# The maximum atomic spin moment as a selection criterion for crystals of four elements

The maximum atomic spin moment is to be calculated with PBE in SIESTA 5.4.2, one crystal at a time, until one of 14 crystals of four elements is found with a value of 0.85 μB, within 0.10 μB. The following values of mean nearest-neighbour distance come from earlier calculations on the candidates.

| candidate | structure | mean nearest-neighbour distance (Å) |
|---|---|---|
| MnCo4Pd2Pt | Pmmm | 2.630 |
| MnNiPtRu | Pmmm | 2.622 |
| MgZn2CuO4 | P-42m | 1.994 |
| NaCrTeS4 | P2/m | 2.537 |
| Mg2Mn4SeS5 | P3m1 | 2.457 |
| MnFeCo3Ni3 | P4mm | 2.494 |
| Ti2ZnNiO6 | R3 | 1.914 |
| TaRuPb2O6 | P4/mmm | 2.144 |
| Sr2RuSnO6 | I4/m | 2.133 |
| Cs2TiAgF6 | Fm-3m | 2.294 |
| Li3Ni3CuO8 | R-3m | 1.971 |
| Li3VNi3O8 | R-3m | 1.964 |
| CaFeSO | Pmmm | 2.233 |
| ScTiSb2O6 | Pmm2 | 1.993 |

For crystals of four elements, earlier results suggest that the mean nearest-neighbour distance and the maximum atomic spin moment mostly rise together. Candidates with a larger mean nearest-neighbour distance are therefore expected to have a larger maximum atomic spin moment.

Candidate 1 is Li3Ni3CuO8, giving 0.73 μB. The value is too low. We move to a larger mean nearest-neighbour distance and take MgZn2CuO4 (1.994 Å), which gives 0.55 μB. This runs against the rule of thumb: the result for MgZn2CuO4 lies further from the target. The mean nearest-neighbour distance is therefore not the only thing that matters, and the search proceeds. Since the value is too low, the next crystal should have a larger mean nearest-neighbour distance. The choice is TaRuPb2O6, at 2.144 Å, and it yields 0.77 μB. The deviation is within the tolerance. The crystal sought has therefore been found after three runs.